Which of the 11 crystals that contain oxygen has a volume per atom of 10.914 Å³, within 0.400 Å³? To answer this, candidates were calculated one after another with CHGNet 0.3.0 in the chgnet package. The mean atomic mass of every candidate is known in advance and is given in the following table.

\begin{tabular}{lr}
\hline
candidate & mean atomic mass (u) \\
\hline
CO2 (P4\_12\_12) & 15 \\
BaSrCuO3 (Imm2) & 56 \\
NaLaO2 (I4\_1/amd) & 48 \\
Mg2CdHg3O6 (R3) & 72 \\
BeO (zinc blende) & 13 \\
NbAlO4 (P-42\_1m) & 31 \\
Ca2TiNbO6 (P4/mmm) & 32 \\
BaTiO3 (cubic perovskite) & 47 \\
HfSn3O8 (P-4m2) & 55 \\
CaFeClO2 (C2/m) & 33 \\
Sr3PbO (Pm-3m) & 97 \\
\hline
\end{tabular}

For crystals that contain oxygen, previous calculations indicate that those with a higher mean atomic mass mostly also have a larger volume per atom, and the next candidate was chosen on this basis.

1. For the first candidate, NaLaO2, the calculation gave 16.562 Å³.
2. With the result above the target, the search moved to Ca2TiNbO6, whose mean atomic mass is lower at 32 u, and obtained 12.638 Å³.
3. Fitting a straight line to the last two results suggests a mean atomic mass of roughly 25 u. NbAlO4, at 31 u, is the closest of the candidates left and gave 11.104 Å³.

This crystal thus satisfies the target of 10.914 Å³ and concludes the search.